We search among 11 crystals that contain cobalt for one with a formation energy of −0.2927 eV/atom within 0.0300 eV/atom, computing one candidate after the other with PBE in GPAW. The table below lists the mean nearest-neighbour distance for each candidate, taken from earlier calculations.

```
candidate           mean nearest-neighbour distance (Å)
CoWP (Pnma)                                      2.2557
CoCu2Ag (C2/m)                                   2.5797
Co3Ni3Mo2 (P4mm)                                 2.5275
AlCoPt (P3m1)                                    2.5069
Co3NiSn4 (R3)                                    2.6126
Nb2GaCoS2 (Pm)                                   2.3458
TiTa2Co9 (Cmmm)                                  2.5414
V4Co4Si3Sn (P-43m)                               2.3667
HfGa5Co (P4/mmm)                                 2.5779
BaCo2As2 (I4/mmm)                                2.5518
Co2NiSi6 (I4/mmm)                                2.3191
```

Earlier results for crystals that contain cobalt show that those with a larger mean nearest-neighbour distance mostly have a higher formation energy. We use this to guide the choice. We start with TiTa2Co9, which gives −0.2414 eV/atom. The value lies above the target, so the next candidate has a smaller mean nearest-neighbour distance: Co3Ni3Mo2 at 2.5275 Å, giving 0.0133 eV/atom. The rule of thumb fails for Co3Ni3Mo2: its result moves away from the target. The mean nearest-neighbour distance is not all that counts, and the search continues. We need a smaller mean nearest-neighbour distance and take V4Co4Si3Sn, with 2.3667 Å. It returns −0.4176 eV/atom. The result falls short of the target. Next comes AlCoPt, whose mean nearest-neighbour distance is larger at 2.5069 Å, and it yields −0.3048 eV/atom. That matches the target −0.2927 eV/atom within the tolerance, and the search stops at this crystal after four runs.